The search looks among 9 crystals of space group Pm for one with a volume per atom of 12.61 Å³, within 0.80 Å³. Each candidate is calculated in turn with PET-OMat-S+D3(BJ) in UPET. The mean atomic mass is already available for each candidate. It is shown in the table.

```
candidate,mean atomic mass (u)
GeSn2C3N8,32.72
ZnCdBi4O12,66.98
Mg3HgSe4,73.67
BaTi2PbO6,53.63
InBiSb6Te12,129.28
Mn3HgSeS3,67.57
Sc6AlInN8,32.72
In4Te2SeS,103.19
WMoSe2S2,83.64
```

The search was guided by earlier results for crystals of space group Pm. In these, the volume per atom is mostly larger where the mean atomic mass is higher.

1. First, WMoSe2S2 is tried. It gives a volume per atom of 18.71 Å³.
2. The result is above the target. So the next candidate has a lower mean atomic mass: ZnCdBi4O12, at 66.98 u. It gives 14.14 Å³.
3. This is too high. A crystal with a lower mean atomic mass is next. This is BaTi2PbO6, with a mean atomic mass of 53.63 u. It gives 12.85 Å³.

This crystal is therefore the one sought.